### Target density for ZnSnO3 (R32): a search over pressure

The question addressed is which pressure gives ZnSnO3 (R32) a density of 6.874 g/cm³ to within 0.010 g/cm³. The answer comes from a series of r2SCAN calculations in the unnamed plane-wave code. No runs can be made between the listed settings, which are 0, 2.5, 5 and 7.5 GPa.

Starting at 0 GPa, the workflow obtains 6.780 g/cm³.

The latest result is too low. The next setting is taken from the side indicated by the fact that pressure raises the density, so the search proceeds to 5 GPa, where the value is 6.961 g/cm³.

Following a straight line through the previous two runs, the target should lie near 2.6 GPa. The nearest setting that can be used is 2.5 GPa, and it yields 6.872 g/cm³.

The value is close enough to the target, and the workflow ends the search at this point.

Each run mentioned above appears in the table below, listed in the order of execution.

```
pressure (GPa)  density (g/cm³)
0                         6.780
5                         6.961
2.5                       6.872
```